# Which of the crystals of four elements reaches the target elastic constant C11

Using r2SCAN in VASP, we calculate the elastic constant C11 of 15 crystals of four elements one by one until one reaches 320.9 GPa within 10.0 GPa. The following table collects the formation energy of the candidates, taken from earlier calculations.

```
candidate             formation energy (eV/atom)
Sc2FeGe2Sn4 (I4/mmm)                      -0.083
BaNbPO2 (P4/mmm)                          -2.086
Al3CuAs2Te2 (P-4m2)                       -0.514
In2CuBiSe2 (I-4m2)                        -0.325
Ga2CdSnAs4 (I-42m)                        -0.306
Ba2TiPbO6 (P4mm)                          -2.674
Be2SiSnSb4 (I-4)                           0.017
MgAl4CdO8 (F-43m)                         -3.009
AlCd2CuSe4 (I-4)                          -0.753
AlCd2AgSe4 (I-42m)                        -0.749
Al4SbAs2P (P-42m)                         -0.521
YSc2AlN4 (R-3m)                           -1.846
AlGaIn2Sb4 (P-4m2)                        -0.229
Ba2NiWO6 (Fm-3m)                          -2.651
Ba2TiMoO6 (Fm-3m)                         -3.054
```

The choice follows a trend in earlier results for crystals of four elements: a higher formation energy usually comes with a lower elastic constant C11.

Ba2TiPbO6 comes first and gives 267.5 GPa. Since the value lies below the target, we choose a lower formation energy and calculate Ba2TiMoO6 (-3.054 eV/atom), which gives 325.1 GPa. With this result the search finds its crystal and stops after two runs.